**Adjusting biaxial strain in the (0001) plane to reach a specified mean nearest-neighbour distance in Ge2PbTe3 (P-3m1)**

At which biaxial strain in the (0001) plane does the mean nearest-neighbour distance of Ge2PbTe3 (P-3m1) reach 3.0621 Å, within 0.0008 Å? Calculations with PET-MAD-S 1.6 in UPET 0.3.1 are used to find it. The available settings are -0.5, 0, +0.5 and +1 %, and runs at any other setting are not possible.

Starting at 0 % gives 3.0505 Å.

The result so far is too low, and stretching a crystal usually moves its atoms apart. This points to +0.5 %. Result: 3.0565 Å.

A linear estimate from the last two runs puts the target near +0.97 %. The next run is at +1 %, the closest setting available, and gives 3.0622 Å.

This is within the tolerance, and the search ends after three runs.